# Locating a desired Fermi velocity among crystals that contain titanium

Calculations with PBE+SOC in GPAW, performed for one candidate at a time, were used to find which of 14 crystals that contain titanium has a Fermi velocity of 6.10 ×10⁵ m/s, within 0.20 ×10⁵ m/s. The crystal structures used here had previously been relaxed with PBEsol.

The table below lists the known mean atomic mass of each candidate.

| candidate | structure | mean atomic mass (u) |
|---|---|---|
| TiTa | P-3m1 | 114 |
| TiNbC2 | P4/mmm | 41 |
| TiTaMo2 | Heusler | 105 |
| TiSi2 | Immm | 35 |
| Ti2SiGe | Pmmm | 49 |
| TiAl3 | I4/mmm | 32 |
| TiNbRu2 | P4/mmm | 86 |
| TiRu2W | P4/mmm | 108 |
| Ti2CdSi | Pmmm | 59 |
| TiSnC2 | R-3m | 48 |
| Ti2W | I4/mmm | 93 |
| TiRu | P4/nmm | 74 |
| TiAg | P4/nmm | 78 |
| TiN | rock salt | 31 |

Guided by earlier results for crystals that contain titanium, candidates were chosen on the basis that a higher mean atomic mass mostly goes with a lower Fermi velocity among them.

1. Starting with TiAg, we obtain a Fermi velocity of 4.11 ×10⁵ m/s.
2. The result falls short of the target. Moving to a lower mean atomic mass, we calculated TiSi2 (35 u) and obtained 5.97 ×10⁵ m/s.

Since its value matches the target of 6.10 ×10⁵ m/s within the tolerance, this crystal is the one that was looked for.